## The estimated Vickers hardness of crystals that contain gallium and the choice of one crystal to match a target

The target was an estimated Vickers hardness of 4.97 GPa, with a tolerance of 0.10 GPa, and the candidates were 12 crystals that contain gallium. Each run used PBEsol in GPAW and covered a single candidate. From earlier calculations, the formation energy was available for all candidates, as shown here.

| candidate | structure | formation energy (eV/atom) |
|---|---|---|
| Al4GaAs5 | I-4 | -0.41 |
| Ga3InAs4 | P-43m | -0.27 |
| GaIn3Sb2As2 | Cm | -0.15 |
| Ga2SbAs | P3m1 | -0.18 |
| Ga3In2As5 | C2 | -0.26 |
| GaIn3Sb4 | Pmm2 | -0.09 |
| Ga5InAs6 | P3m1 | -0.28 |
| GaAs | zinc blende | -0.31 |
| AlGa2Sb3 | P3m1 | -0.13 |
| GaP | wurtzite | -0.38 |
| Ga5BAs6 | P3m1 | -0.15 |
| AlGa2As3 | Cmc2_1 | -0.34 |

The choice was guided by earlier results for crystals that contain gallium: among them, a higher formation energy mostly came with a lower estimated Vickers hardness.

We began with Ga5InAs6 and obtained 5.51 GPa.

Since the last result was too high, a candidate with a higher formation energy was taken. For Ga3In2As5 (-0.26 eV/atom), 5.01 GPa was obtained.

This crystal fell within the tolerance, so the search was complete after two runs.